# Finding the shear strain between [010] and [100] that sets the band gap of Al5GaSb6 (Pm)

For Al5GaSb6 (Pm), the shear strain between [010] and [100] is varied until the band gap lies within 0.009 eV of 1.376 eV. The band gap at each setting is calculated with HSE06@PBE in GPAW. The structures had been relaxed with PBEsol before these calculations. Runs are available only at 0, +1.12, +2.25 and +3.38 %.

The search starts at +1.12 %, where the value is 1.446 eV. This is too high, and one run does not show which way to go, so a second run is made at +3.38 %. It gives 1.304 eV. A linear estimate from the last two runs puts the target near +2.2 %. The closest setting available is +2.25 %, and it yields 1.381 eV. This is within the tolerance, and the search ends.